The question here is which of 9 crystals of space group Cm has a transverse speed of sound of 4.7 km/s to within 0.1 km/s. We calculate the transverse speed of sound candidate by candidate with SevenNet-l3i5, using SevenNet 0.13.0.

The following table collects the mean nearest-neighbour distance for each candidate, as obtained in earlier calculations.

| candidate | mean nearest-neighbour distance (Å) |
|---|---|
| YAlGa4N6 | 1.9560 |
| Al5GaPN5 | 1.9452 |
| Mg2Cd3Te4Se | 2.7643 |
| ZnCd4HgTe3Se3 | 2.6985 |
| SiGe3Sn2 | 2.5057 |
| La2ScAlO6 | 2.0363 |
| HfZnO3 | 1.9871 |
| Zn4CdCuO6 | 2.0099 |
| Al3Ga3AsP5 | 2.3827 |

Earlier work on crystals of space group Cm shows that their mean nearest-neighbour distance and transverse speed of sound mostly move in opposite directions: a larger mean nearest-neighbour distance tends to mean a lower transverse speed of sound. This informs our choice.

Calculating SiGe3Sn2 first, we find a transverse speed of sound of 2.1 km/s.

This is too low, so we turn to a crystal with a smaller mean nearest-neighbour distance: YAlGa4N6, whose mean nearest-neighbour distance is 1.9560 Å. It gives 3.6 km/s.

Being below the target, this calls for a candidate with a smaller mean nearest-neighbour distance. Al5GaPN5, at 1.9452 Å, gives 4.7 km/s.

This is close enough to 4.7 km/s to satisfy the tolerance, and we take this crystal as the result.